This memo sets out a search for the biaxial strain in the (001) plane giving MgF2 (rutile) a density of 2.964 g/cm³ within 0.007 g/cm³, using PBE calculations in Quantum ESPRESSO. Calculations can only be run at the following settings: -1.6, -0.8, 0, +0.8 and +1.6 %.

A first calculation at 0 % yields 3.031 g/cm³.

With the current result too high, the search moves to +0.8 %, because stretching a crystal usually lowers its density. The new value is 2.998 g/cm³.

On a linear estimate the target lies at roughly +1.62 %, so the next run was at +1.6 %. It gives 2.964 g/cm³.

The value falls within tolerance, which concludes the search after three runs.